## Finding a wanted density of states near the Fermi level among crystals of space group P3m1 that contain iridium

I used PBE in SIESTA to find which of 9 crystals of space group P3m1 that contain iridium reaches a density of states near the Fermi level of 1.51 states/eV per atom. The tolerance was 0.03 states/eV per atom, and each run covered one candidate.

Each candidate's volume per atom is known from earlier calculations, as follows:

| candidate | volume per atom (Å³) |
|---|---|
| Al3CuIr | 15.75 |
| CuPtIr | 14.21 |
| Ni2Ir3Ru | 13.38 |
| Ni2CuIr3 | 13.19 |
| FeNi2Ir3 | 12.83 |
| AgIrRuMo | 15.36 |
| CuAgIrRu | 14.65 |
| Ir3Mo7 | 15.47 |
| NiIr2Mo2Si4 | 15.68 |

Earlier results for crystals of space group P3m1 that contain iridium show that those with a larger volume per atom mostly have a lower density of states near the Fermi level. I used that to choose among the candidates.

1. CuAgIrRu came first. Its density of states near the Fermi level is 0.81 states/eV per atom.
2. This falls short. FeNi2Ir3 has a smaller volume per atom, 12.83 Å³, so I tried it next. It gives 1.53 states/eV per atom.

That settles it, after two runs in total.